**Matching a required effective electron mass within a set of crystals that contain fluorine**

The objective was an effective electron mass of 0.43 mₑ, within 0.02 mₑ, from one of 11 crystals that contain fluorine. Candidates were calculated one after another in GPAW with PBE. Structural relaxation had been done separately, with PBEsol.

The table below records the minimum direct gap of each candidate, as obtained in earlier calculations.

```
candidate         structure  minimum direct gap (eV)
K2SnF6                  P-3                     5.47
Au4AsF                P-43m                     0.30
PbF2                   Pnma                     4.48
Pb2OF5                 C2/m                     1.53
GeF2             P2_12_12_1                     4.33
Ge2OF5                 C2/m                     3.78
SnF2             P2_12_12_1                     3.75
LiBiF6                  R-3                     2.80
CsSnF3     cubic perovskite                     1.43
LiPF6                   R-3                     7.74
K2MgH2F2             I4/mmm                     4.86
```

Among crystals that contain fluorine, earlier data showed minimum direct gap and effective electron mass mostly rising together: a larger minimum direct gap usually meant a larger effective electron mass. Candidates were picked accordingly.

1. Run one was done for Au4AsF and gave 0.12 mₑ.
2. Too low. The next candidate, LiBiF6, had a larger minimum direct gap (2.80 eV) and gave 1.23 mₑ.
3. A linear estimate from the last two results placed the target near a minimum direct gap of 1.00 eV. The closest remaining candidate, CsSnF3 at 1.43 eV, returned 0.34 mₑ.
4. A straight-line estimate through the two latest results pointed to a minimum direct gap near 1.57 eV. Among the candidates left, Pb2OF5 (1.53 eV) was closest. Its result was 0.46 mₑ.

The search ended without a match. Based on the results so far and the rule that guided the search, the wanted crystal was expected to have a minimum direct gap between 1.43 eV and 1.53 eV, but none of the untried candidates fell in that range. The closest result was that of Pb2OF5, at 0.46 mₑ.